### A search among crystals that contain molybdenum for a given formation energy

Which of 13 crystals that contain molybdenum has a formation energy of -0.4144 eV/atom, within 0.0500 eV/atom? The formation energy is calculated for one candidate at a time, with PBEsol in VASP. The table below gives the mean atomic mass of each candidate, which is already known.

```
candidate            mean atomic mass (u)
Mn2Mo (P6_3/mmc)                     68.6
W3Mo2 (C2/m)                        148.7
MoSiGe (Fdd2)                        65.6
Ti2Al12WMo (P4/mmm)                  43.7
Ag2MoO4 (spinel)                     53.7
W2MoSi3Ge3 (I4mm)                    85.1
ZrVMoN3 (Imm2)                       46.7
TaWMo3P5 (P3m1)                      80.8
LuNbMo4 (F-43m)                     108.6
NbMoSi4 (C2/m)                       50.2
Ti2Ru3Mo (P4/mmm)                    82.5
TiNbMoN3 (P3m1)                      46.5
Ni4WMo3S16 (C2)                      50.8
```

For crystals that contain molybdenum, earlier results link the mean atomic mass and the formation energy. A higher mean atomic mass mostly means a higher formation energy. The choice of candidates follows this rule.

1. First, ZrVMoN3 is calculated. The result is -0.9355 eV/atom.
2. The value falls short of the target. W2MoSi3Ge3, whose mean atomic mass is higher at 85.1 u, is calculated next. It gives -0.2843 eV/atom.
3. By a linear estimate, the target needs a mean atomic mass of about 77.4 u. Among the remaining crystals, TaWMo3P5 is closest at 80.8 u. Its result is -0.7463 eV/atom.
4. The result is below the target. The next choice is Ti2Ru3Mo, with a higher mean atomic mass of 82.5 u. It gives -0.4187 eV/atom.

The value fits the target within the tolerance. The search ends after four runs.